Setting pressure to reach a chosen volume per atom in La4Y2O9 (C2/m)

The aim is to find the pressure at which La4Y2O9 (C2/m) attains a volume per atom of 13.55 Å³ (tolerance 0.07 Å³). Calculations with PBEsol in VASP 6.6.1 are used to answer this. The admissible settings are limited to 0, 5, 10 and 15 GPa.

The first run, at 0 GPa, gives 15.00 Å³. At this stage the result is too high. It is known that pressure lowers the volume per atom. The search therefore moves to 10 GPa, where the value is 13.98 Å³. From the last two runs, a linear estimate puts the target at approximately 14.2 GPa. The nearest setting that can be used is 15 GPa, which gives 13.58 Å³. With this result inside the tolerance, the search stops.